# Finding the biaxial strain in the (001) plane that gives SnO2 (rutile) a chosen band gap

For SnO2 (rutile), we search for the biaxial strain in the (001) plane that brings the band gap to 0.73 eV, allowing a deviation of 0.01 eV. All runs use PW91+SOC in FLEUR. The crystal structures used here had been relaxed beforehand with PBEsol. Only the following settings are available for runs: 0, +1.5, +3 and +4.5 %.

Starting at +4.5 %, we find 0.66 eV.

An initial calculation at the limit of the range gave a value below the target. Only settings in one direction are therefore left, and +1.5 % follows with 0.84 eV.

Drawing a straight line through the last two results, we expect the target near +3.3 %. We run at +3 %, the closest setting available, and obtain 0.73 eV.

The value falls within the tolerance, so no further runs are needed. In all, the search took three runs.

The table below lists every run described above, in the order in which it was carried out.

| strain (%) | band gap (eV) |
|---|---|
| 4.5 | 0.66 |
| 1.5 | 0.84 |
| 3 | 0.73 |